### Finding the biaxial strain in the (0001) plane that gives Ga3AlAs4 (P3m1) a chosen minimum direct gap

This search looks for the biaxial strain in the (0001) plane that gives Ga3AlAs4 (P3m1) a minimum direct gap of 0.523 eV, to within 0.006 eV. Each run is a PBEsol calculation in VASP. Runs can be made at 0, +0.5, +1 and +1.5 % only.

The search starts at 0 %. This gives 0.563 eV. A result that is too high at an extreme setting leaves settings on one side only. The search therefore continued with +1 %. This run gave 0.485 eV. A linear estimate from the last two runs puts the target near +0.51 %. The closest setting is +0.5 %, which gives 0.527 eV. The target is reached at +0.5 %, with 0.527 eV.